This section records a search among 14 crystals that contain tin for one with a band gap of 1.32 eV, with a tolerance of 0.10 eV. Candidates are calculated one after another with r2SCAN using GPAW. Each structure had first been relaxed with PBEsol. For every candidate, the mean atomic mass is known in advance:

```
candidate          structure  mean atomic mass (u)
Ag3Sn             Cu3Au type                 110.6
SnSiO4                  P2_1                  35.1
Si14GeSn               P-42m                  36.5
K4SnTe4                P-43m                  87.3
Zn2SiSnO6                 R3                  37.4
Ba2TiSnO6               Amm2                  53.7
TiSnO3      cubic perovskite                  42.9
HfZn2SnO6             P2_1/c                  52.4
K4SnO4                 P-43m                  37.7
CuAuSn8                 C222                 121.0
CuAuSn2                P-3m1                 124.5
ZnAg2SnS4               Ama2                  66.0
Tl2SnAs2S6               P-3                  79.1
ZnSnN2                  P3m1                  53.0
```

Earlier results for crystals that contain tin show that those with a higher mean atomic mass mostly have a smaller band gap. This trend, which holds for crystals that contain tin, guides the choice of candidates. The search starts with Ba2TiSnO6, which gives 2.91 eV. The result is above the target, which points to a crystal with a higher mean atomic mass. Tl2SnAs2S6, whose mean atomic mass is 79.1 u, gives 1.32 eV. Being within the tolerance, this crystal satisfies the search, and no further candidates are examined.